## Search over the strain along [0001] under uniaxial stress for a target uniaxial stress of FeTe (NiAs type)

The aim is a uniaxial stress of 0.95 GPa for FeTe (NiAs type), within 0.20 GPa. The strain along [0001] under uniaxial stress required is searched for with PBEsol in GPAW 26.7.0. Calculations are available for -1, -0.5, +0.5 and +1 % only.

The first calculation, at +1 %, results in 1.76 GPa. The result is too high, and more stretching needs more tensile stress. The next setting is therefore −0.5 %, for which −0.93 GPa is obtained. Linear estimation from the last two results gives about +0.55 %. At +0.5 %, the nearest setting available, 0.90 GPa is obtained. The target of 0.95 GPa is met within the tolerance, and the search is stopped.